**Which biaxial strain in the (11-20) plane gives Al3InO6 (R3) the density we want**

For Al3InO6 (R3), I searched for the biaxial strain in the (11-20) plane that gives a density of 5.213 g/cm³, within 0.010 g/cm³. The runs used PBEsol in VASP 6.6.1. I can only run it at -1.5, 0, +1.5 and +3 %.

The first run, at 0 %, gives 5.111 g/cm³. Right now the value is too low. Since stretching a crystal usually lowers its density, I moved to −1.5 %. The value there is 5.214 g/cm³. This is close enough to 5.213 g/cm³. The search ends after two runs. An interpolation between the runs places exactly 5.213 g/cm³ near −1.49 %.